The target is a band gap of 0.251 eV for Bi2TeSeS (R3m), within 0.005 eV. To find the biaxial strain in the (0001) plane that gives it, runs with PBE+D3(BJ) in VASP 6.6.1 were made. Runs are restricted to -1, -0.5, 0, +0.5 and +1 %, and no intermediate settings can be computed.

The first run, at 0 %, gives 0.218 eV. Since the value is too low and the direction is not yet known, a second run follows at +1 %, giving 0.186 eV. Drawing a straight line through the last two results puts the target near -1.03 %, so the next run is at -1 %. It gives 0.266 eV. The last two runs, joined by a straight line, point to about -0.62 %. Taking the nearest setting, -0.5 %, gives 0.240 eV. Here no available setting meets the tolerance. The target of 0.251 eV falls between the results for the adjacent settings -1 % and -0.5 %. The closest result is 0.240 eV, from -0.5 %. On a straight line between the two, the target would lie at about -0.71 %.